### Screening crystals of two elements by shear modulus

The aim is to find, among 12 crystals of two elements, one whose shear modulus comes to 18.0 GPa, within 1.0 GPa. I ran rVV10 in VASP for one candidate at a time. Earlier calculations give the mean nearest-neighbour distance for all candidates. I list them below.

```
candidate	structure	mean nearest-neighbour distance (Å)
MoTe2	R3m	2.77
WTe2	R3m	2.77
WSe3	Cmcm	2.42
PtSe2	CdI2 type	2.58
ZrTe2	Pa-3	2.96
SnO	Pmn2_1	2.17
InAg3	Cu3Au type	3.02
BP	P6_3/mmc	1.86
CdI2	CdI2 type	3.05
La3In	Cu3Au type	3.62
TaC	rock salt	2.26
MoS2	P6_3/mmc	2.44
```

The choice of candidates follows earlier results for crystals of two elements: there, those whose mean nearest-neighbour distance is larger mostly have a shear modulus that is lower.

The search began with MoTe2, which gave a shear modulus of 24.2 GPa.

Since the result was too high, the next candidate needed a larger mean nearest-neighbour distance. I chose ZrTe2, with 2.96 Å, and got 22.4 GPa.

From a linear estimate through the last two results, the target lies near a mean nearest-neighbour distance of 3.42 Å. The closest remaining candidate is La3In, at 3.62 Å. It gave 18.4 GPa.

That matches the target of 18.0 GPa within the tolerance, which makes this crystal the one sought. The search took three runs.